Question: at which pressure does the band gap of Sc2GaInO6 (P-6m2) reach 2.407 eV, within 0.010 eV? We answer this with PBEsol calculations in VASP. The list of possible settings is fixed: 0, 1.5, 3 and 6 GPa. Runs at other settings are not possible.

Run 1 is at 0 GPa and gives 2.335 eV. The opening run used one end of the settings. Its value is below what we want. Only the settings on one side can help now. With 1.5 GPa, the result is 2.386 eV. The direction was right, but the step was too small. The next run is at 3 GPa, and it gives 2.435 eV. The target of 2.407 eV lies between the results for 1.5 GPa and 3 GPa. These two settings are neighbours. Neither result falls within the tolerance. The nearest is 1.5 GPa, at 2.386 eV. A linear estimate puts the matching setting at about 2.1 GPa.